**Target band gap: a search among crystals of space group Cm**

Search over 10 crystals of space group Cm. Target band gap: 2.540 eV within 0.100 eV. Each candidate is a separate PBE calculation in VASP. Each candidate's mean atomic mass is known in advance:

| candidate | mean atomic mass (u) |
|---|---|
| Tl3AsSe2S | 125 |
| YAl2Ga3N6 | 36 |
| ZrWP2O2 | 62 |
| MgZn3Cd2Hg2Se8 | 92 |
| WSiGe | 95 |
| Zn3SeS2 | 57 |
| Al3Ga3As2N4 | 41 |
| Mg3ZnSeS3 | 39 |
| ScGa3In2N6 | 47 |
| Na4SiGeS4O2 | 29 |

Earlier results for crystals of space group Cm show a trend. Those with a higher mean atomic mass mostly have a smaller band gap. This guides the choice of the next candidate.

Starting candidate: WSiGe, with 0.000 eV. That is too low. Next comes a crystal with a lower mean atomic mass: Na4SiGeS4O2, at 29 u. It gives 2.558 eV. This is the crystal that was looked for. The search ends here.